This search sought the pressure giving TiNbCu2 (Pmm2) a volume per atom of 14.52 Å³, within 0.04 Å³. All runs used PBE with VASP. Runs were possible only at 0, 2, 4 and 8 GPa.

The first run, at 2 GPa, gave 14.71 Å³. The last value came out too high. As pressure lowers the volume per atom, the appropriate side was clear, and 8 GPa produced 14.13 Å³.

A straight line through the last two runs reached the target at about 4.0 GPa. The nearest available setting, 4 GPa, gave 14.50 Å³. As this lay within the tolerance, the search stopped here, having used three runs.